### Searching crystals that contain gallium for a target maximum zone-centre phonon frequency without LO shift

We calculate the maximum zone-centre phonon frequency without LO shift of 13 crystals that contain gallium one after another, with HSE06 in the unnamed code, until one lands within 20.00 cm⁻¹ of 328.23 cm⁻¹.

The table lists the mean nearest-neighbour distance of every candidate, taken from earlier calculations.

\begin{tabular}{lrr}
\hline
candidate & structure & mean nearest-neighbour distance (Å) \\
\hline
TaNbGa2O8 & P2 & 1.9198 \\
Ga2PN & P4/mmm & 2.3631 \\
GaRh5P & P4/mmm & 2.4519 \\
GaAgO2 & R-3m & 2.0221 \\
GaIn3N4 & P-43m & 2.0432 \\
YGaO3 & R-3c & 2.0120 \\
Al2GaSbAs2 & P3m1 & 2.4928 \\
GaMo2C & R3m & 2.2564 \\
Ga3CuP2Se2 & P-4m2 & 2.3880 \\
VGa & Cmcm & 2.5365 \\
Ta2GaC & R3m & 2.3291 \\
V2GaC & R3m & 2.1658 \\
LaAlGa & P-6m2 & 2.8037 \\
\hline
\end{tabular}

Earlier results on crystals that contain gallium guide the selection. Where the mean nearest-neighbour distance is larger, the maximum zone-centre phonon frequency without LO shift is mostly lower.

For GaMo2C, the first candidate, the calculation gives 673.93 cm⁻¹. Since the value is too high, we choose LaAlGa, whose mean nearest-neighbour distance is larger at 2.8037 Å. Its result is 334.60 cm⁻¹. That is within the tolerance, so this crystal is the one sought. The search stops here.